The question is at which biaxial strain in the (001) plane the density of BeNi (CsCl type) reaches 6.20 g/cm³, within 0.01 g/cm³. Calculations with PBE in GPAW 26.7.0 answer it. No runs can be made at settings other than -1.6, -0.8, 0, +0.8 and +1.6 %.

The search starts at 0 %. The result is 6.28 g/cm³. The current value is too high. It is known that stretching a crystal usually lowers its density. The next setting is chosen on that basis. The run uses +1.6 %. It gives 6.20 g/cm³. The condition is fulfilled. No further runs are needed.